Target: minimum direct gap of 4.13 eV for RbBr (rock salt), within 0.01 eV. Setting to vary: biaxial strain in the (001) plane. Calculations with PBEsol in Quantum ESPRESSO 7.5. The available settings are -1, 0, +1 and +2 %. Nothing in between can be run.

First calculation at +1 % gives 4.18 eV. Too high. One run does not show which way to go. Second run at −1 %: 4.26 eV. From a straight line through the last two results: about +2.2 %. Nearest setting, +2 %, gives 4.13 eV. The result is within the tolerance. The search is finished after three runs.